The share of Na replaced by Rb needed for a target Debye temperature in NaBr (rock salt)

We want the share of Na replaced by Rb at which NaBr (rock salt) has a Debye temperature of 137.17 K, to within 4.00 K. To find it we run PBEsol in Quantum ESPRESSO at several settings. Only 0, 25, 75 and 100 % are available as settings for a run.

We start at 75 % and get 148.82 K.

Too high, but one point says nothing about the direction. A second run at 100 % gives 138.14 K.

That is close enough to 137.17 K to count, so the search ends after two runs.